Which of 8 crystals of space group Pmc2_1 that contain silicon has a Young's modulus of 253.69 GPa within 3.00 GPa? Candidates are calculated one at a time with MACE-MPA-0 in MACE.

Known mean nearest-neighbour distances of the candidates, from earlier calculations, are as follows.

| candidate | mean nearest-neighbour distance (Å) |
|---|---|
| VIrSi2 | 2.347 |
| ZrTaSi2 | 2.543 |
| ZrVSi2 | 2.491 |
| ZrHfSi2 | 2.576 |
| CoPtSiGe | 2.329 |
| NiIrSiGe | 2.367 |
| VPt2Si3 | 2.449 |
| ZrNbSi2 | 2.546 |

Guide for crystals of space group Pmc2_1 that contain silicon: a larger mean nearest-neighbour distance mostly means a higher Young's modulus, according to earlier results.

First run: ZrNbSi2, giving 245.85 GPa. To raise the value, a crystal with a larger mean nearest-neighbour distance is taken: ZrHfSi2, at 2.576 Å. Its result is 254.94 GPa. This crystal meets the target of 253.69 GPa within tolerance. The search ends after two runs.